Search among crystals that contain nitrogen for a given minimum direct gap

Among 9 crystals that contain nitrogen, one with a minimum direct gap of 1.43 eV (within 0.10 eV) is sought. Candidates are calculated one after the other with TPSS in VASP.

The following table lists the previously calculated volume per atom of each candidate.

| candidate | volume per atom (Å³) |
|---|---|
| YGaN2 (R-3m) | 12.1 |
| ScGaN2 (R-3m) | 10.6 |
| Sc3GaN4 (R-3m) | 11.0 |
| BN (zinc blende) | 6.0 |
| AlGaIn2N4 (Pm) | 13.4 |
| Hf2GeN4 (P-3m1) | 13.8 |
| YSc2GaN4 (R-3m) | 11.8 |
| Si3N4 (I-43d) | 9.7 |
| InBN2 (R3m) | 10.7 |

Among crystals that contain nitrogen, minimum direct gap mostly falls as volume per atom rises according to earlier results. This trend was used to pick the next candidate. Starting with Si3N4, a value of 4.30 eV is found. The value is too high. A candidate with a larger volume per atom, YSc2GaN4 at 11.8 Å³, was calculated next and yields 1.49 eV. With the target of 1.43 eV matched within tolerance, the search ends at this crystal after two runs.